Goal of this workflow: among 11 crystals that contain phosphorus, find one whose effective electron mass is within 0.02 mₑ of 0.34 mₑ. The candidates are calculated one at a time in GPAW at the PBE level.

Each candidate's band gap is known from previous calculations and is listed below.

| candidate | band gap (eV) |
|---|---|
| GaIn2P3 (I-4m2) | 0.6 |
| Al4As3P (P3m1) | 1.7 |
| Ca3Zn6BiAs3P2 (P31m) | 0.3 |
| K4CdP2 (R-3m) | 0.8 |
| Al4AsP3 (Amm2) | 1.4 |
| AlGa3AsP3 (R3m) | 1.3 |
| NaCaIn3P4 (P-43m) | 0.5 |
| KSn3P3 (Pnma) | 1.1 |
| Li4CuAgP2 (R3m) | 0.6 |
| Li3PS4 (I-42m) | 2.8 |
| SrBPF10 (P-62m) | 7.3 |

Previous results for crystals that contain phosphorus show effective electron mass mostly increasing with band gap, so the candidates are chosen with that in mind. For Li3PS4, the first candidate, we get 1.14 mₑ. The result is above the target. Next is Ca3Zn6BiAs3P2, whose band gap is smaller at 0.3 eV, and it comes out at 0.14 mₑ. A straight line through the last two results puts the target at a band gap of about 0.8 eV. Of the candidates left, K4CdP2 comes nearest with 0.8 eV, and it gives 0.27 mₑ. From the last two results, a linear estimate gives a band gap of about 1.1 eV. KSn3P3, at 1.1 eV, is the closest remaining candidate, and the calculation gives 0.34 mₑ. That matches 0.34 mₑ within the tolerance, so this crystal is the one, found after four runs.